The task is to identify, among 12 films that contain nickel, one with a maximum atomic spin moment of 4.168 μB within 0.100 μB. Calculations with PBE in SIESTA are carried out for one candidate at a time. Earlier calculations provide the density of states near the Fermi level for every candidate, as set out in the following table.

```
candidate       crystal structure                    film  DOS within 0.2 eV of the Fermi level (states/eV per atom)
FeCoNi(11-20)                P3m1                   4.0 Å                                                        1.0
Ni3Pt(111)                      –  8 Å, Pt at the surface                                                        1.7
Ni2Cu5(11-20)                R-3m                   5.1 Å                                                        0.8
MnNi2Sn(110)              Heusler                   8.6 Å                                                        0.6
NiPd(10-10)                 P-3m1                   7.0 Å                                                        1.7
Fe5Ni7Ru2(001)                  –  9 Å, Ru at the surface                                                        1.2
CoNi2Pd(010)                 C2/m                   7.8 Å                                                        1.4
MnAlNi2(110)                    –  8 Å, Mn at the surface                                                        0.6
FeNi2Pt(110)                 Pmmm                   4.2 Å                                                        1.0
Ni3Cu(100)                 I4/mmm                   7.1 Å                                                        1.5
Fe2Ni3(110)                I4/mmm                   7.1 Å                                                        1.1
CoNiCuIr(110)                Pmm2                   6.4 Å                                                        1.4
```

The choice among the candidates draws on earlier results for films that contain nickel, in which those with a higher density of states near the Fermi level mostly have a smaller maximum atomic spin moment.

The search started from CoNiCuIr(110), for which the calculated maximum atomic spin moment is 1.855 μB. As the value is too low, the search moved to a lower density of states near the Fermi level, taking MnNi2Sn(110) (0.6 states/eV per atom). The outcome was 4.108 μB. This crystal meets the requirement, and the search is accordingly closed.